Bulk modulus among crystals that contain copper

Among 14 crystals that contain copper, one is sought whose bulk modulus equals 119.08 GPa to within 3.00 GPa. Candidates are calculated in turn with EAM, using LAMMPS. Listed below is the volume per atom of each candidate, as found in earlier calculations.

\begin{tabular}{lrr}
\hline
candidate & structure & volume per atom (Å³) \\
\hline
CoCu2Ag & P2 & 13.310 \\
Co3NiCu2 & C2/m & 11.295 \\
AlCuAg & P3m1 & 15.363 \\
Ti2Cu2Ag & R3m & 15.653 \\
CoCu3 & I4/mmm & 11.643 \\
Al5Cu & R-3c & 15.990 \\
ZrTiCu2 & P4mm & 15.343 \\
Cu2AgPt & P2 & 13.644 \\
CoNiCuPt & P4mm & 11.960 \\
CoNi2Cu & C2/m & 11.171 \\
CoCuAg2 & P2/m & 14.596 \\
CoCu9Pt2 & P4/mmm & 11.703 \\
TiAl2Cu & R3m & 15.923 \\
CoCu & P-3m1 & 11.523 \\
\hline
\end{tabular}

Earlier results for crystals that contain copper show that those with a larger volume per atom mostly have a lower bulk modulus. This guides the choice of candidates.

The search begins with Ti2Cu2Ag. Its bulk modulus is calculated to be 101.04 GPa. The value lies below the target. The search therefore turns to CoCuAg2, whose volume per atom of 14.596 Å³ is smaller, and obtains 135.31 GPa. According to a linear estimate, a volume per atom of approximately 15.097 Å³ should meet the target. The nearest of the remaining crystals is ZrTiCu2, whose volume per atom is 15.343 Å³, and the calculation gives 118.78 GPa. Its value lies within the tolerance, and this crystal is accordingly the one that was sought. The search required three runs.